The task is to find, among 13 crystals of space group P4/mmm, a crystal whose density is 5.263 g/cm³ within 0.100 g/cm³. The calculations use PBE in VASP 6.6.1. They are done one candidate at a time.

The mean atomic mass is available for all candidates:

```json
[
  {"candidate": "Sc2GaP3", "mean atomic mass (u)": 42.09},
  {"candidate": "WSe2", "mean atomic mass (u)": 113.93},
  {"candidate": "RbAgBr2", "mean atomic mass (u)": 88.29},
  {"candidate": "TaAl2F", "mean atomic mass (u)": 63.48},
  {"candidate": "Zr3SnSe", "mean atomic mass (u)": 94.27},
  {"candidate": "Li2H", "mean atomic mass (u)": 4.96},
  {"candidate": "ScGaN", "mean atomic mass (u)": 42.90},
  {"candidate": "Zn2InO", "mean atomic mass (u)": 65.39},
  {"candidate": "Zr2CuSi2", "mean atomic mass (u)": 60.43},
  {"candidate": "ScAl5", "mean atomic mass (u)": 29.98},
  {"candidate": "Rb2Ag", "mean atomic mass (u)": 92.94},
  {"candidate": "Al4As", "mean atomic mass (u)": 36.57},
  {"candidate": "EuS3", "mean atomic mass (u)": 62.04}
]
```

The trend holds within crystals of space group P4/mmm. Earlier results link a higher mean atomic mass to a higher density in most cases. So the mean atomic mass guides the choice.

The first candidate is ScAl5. Its density comes out as 2.859 g/cm³.

Too low. The next choice is Zn2InO, whose mean atomic mass is higher, at 65.39 u. Its result is 6.023 g/cm³.

Linear estimate from the last two results: mean atomic mass about 56.88 u. Closest remaining candidate Zr2CuSi2 (60.43 u) gives 4.934 g/cm³.

We are below the target. We pick a crystal with a higher mean atomic mass. That is TaAl2F, with 63.48 u, and it gives 5.635 g/cm³.

The last result is too high. So the next candidate has a lower mean atomic mass: EuS3, at 62.04 u. It gives 5.294 g/cm³.

This is the crystal we wanted. No further candidates are needed.